The question: at which biaxial strain in the (111) plane does the minimum direct gap of CuI (zinc blende) reach 1.02 eV, within 0.01 eV? Calculations with PBE in FLEUR MaX-R8.1 answer it. Only the settings -2, -1, 0, +1 and +2 % are open to us.

The search starts at 0 %, which gives 1.06 eV. This value is too high. One run does not show which way to go. So a second run is made at −2 %, and it gives 1.09 eV. A linear estimate from the last two runs points to about +2.7 %. The closest setting we can use is +2 %. The result there is 0.97 eV. The results at 0 % and +2 % bracket the target. We try +1 %, which lies between them. The result is 1.02 eV. This meets the target within the tolerance. The search took four runs.

For reference, the next table gathers all of these runs in the order in which they were done.

```
strain (%),minimum direct gap (eV)
0,1.06
-2,1.09
2,0.97
1,1.02
```